This search goes through 11 films with (100) faces to find one whose ionisation energy is 6.9 eV, within 0.1 eV. Candidates are run one at a time with PBEsol in VASP. The relaxation of the structures was carried out with PBE, before the calculations reported here. Earlier calculations have already provided the band gap of these candidates. They are listed here.

```
candidate        crystal structure              film  band gap (eV)
ZrGeO4(100)                   Cmmm            13.2 Å          1.022
AlGaO3(100)                   C2/m            11.9 Å          3.011
Zn4CdTe5(100)                I-4m2             8.9 Å          1.534
Pb3TeSe2(100)                 Immm            12.8 Å          0.975
ZrTiO4(100)                  I-4m2             7.8 Å          2.915
Si4Ge(100)                    C2/m  16.9 Å, H-capped          0.796
As2Te3(100)                   C2/m            13.9 Å          0.491
TiBrCl(100)                 P4/nmm            11.5 Å          0.386
In3SbP2(100)                 I-4m2             6.6 Å          0.193
Cd3Te2S(100)                 I-4m2             6.8 Å          1.150
Lu2Si3N4O3(100)            P-42_1m             7.6 Å          1.241
```

To choose the next candidate, the workflow relies on earlier results for films with (100) faces: in these, a larger band gap mostly comes with a higher ionisation energy.

We start with TiBrCl(100), which gives 4.4 eV. Since the value is too low, we pick ZrTiO4(100), whose band gap is larger at 2.915 eV. The calculation gives 6.9 eV. That settles it after two runs: this crystal is the one we were looking for.